Finding the pressure that gives Mg2Sn (antifluorite) the density we want

Here is how I looked for the pressure that brings the density of Mg2Sn (antifluorite) to 3.703 g/cm³, within 0.008 g/cm³. All runs used PBEsol in GPAW 26.7.0. For the setting itself, the options are limited to 0, 0.5, 1 and 2 GPa.

I started at 1 GPa, which gave 3.718 g/cm³.

With the current value too high, and given that pressure raises the density, the sensible next step was 0.5 GPa. It produced 3.679 g/cm³.

Neither of the adjacent settings 0.5 GPa and 1 GPa gets within the tolerance, although 3.703 g/cm³ lies between what they give. The best of them is 1 GPa, with 3.718 g/cm³. By linear interpolation the target would be reached at about 0.81 GPa, which is not one of the available settings.